At which biaxial strain in the (0001) plane does the mean nearest-neighbour distance of Ta3SnS6 (P6_3/mcm) reach 2.5072 Å within 0.0010 Å? Determined by calculations with PBE in Quantum ESPRESSO 7.5. Calculations can be run at -3, -2, -1 and 0 % and at no other settings.

Run 1 at 0 %: 2.5218 Å. As stretching a crystal usually moves its atoms apart, a value that is too high points to -1 %. That run gives 2.5143 Å. The last two runs, joined by a straight line, put the target near -1.9 %. At -2 %, the closest setting available: 2.5071 Å. That matches 2.5072 Å within tolerance, and the search stops here, after three runs.